For WS2 (P6_3/mmc), the question is which strain along [1-100] under uniaxial stress gives a volume per atom of 17.513 Å³, with a tolerance of 0.040 Å³. The runs use PBE+D3(BJ) in VASP. Calculations are available only at 0, +1.5, +3 and +4.5 %.

Starting at 0 %, the result is 17.413 Å³. The value found up to this point is too low. Stretching a crystal usually gives it more volume, so the search moves to +3 %, where the result is 17.762 Å³.

On a straight line through the last two runs, the target falls at roughly +0.9 %. The next run is therefore at +1.5 %, which gives 17.588 Å³. Neither 0 % nor +1.5 % gives a result within the tolerance, even though they are neighbours and the target of 17.513 Å³ lies between their results. The closer one is +1.5 %, at 17.588 Å³. A straight-line estimate puts the target at about +0.9 %.

Each of the runs described so far appears in the table below, in the order in which it was carried out.

| strain (%) | volume per atom (Å³) |
|---|---|
| 0 | 17.413 |
| 3 | 17.762 |
| 1.5 | 17.588 |